We want the share of Ti replaced by Ni at which Ti (hcp) has a mean nearest-neighbour distance of 2.4916 Å, give or take 0.0030 Å. The runs below use MEAM in LAMMPS 22 Jul 2025. Only the following settings are available for the runs: 0, 25, 62.5 and 100 %.

The run at 100 % is the starting point, and it yields 2.4865 Å. The first run already used the setting at the end of the range, and the value came out too low. That leaves only the settings on one side to try, so the next run was 62.5 %. It gave 2.4930 Å. That is within the tolerance, so the search stops here. Between the runs, 2.4916 Å itself would be hit at around 70.6 %.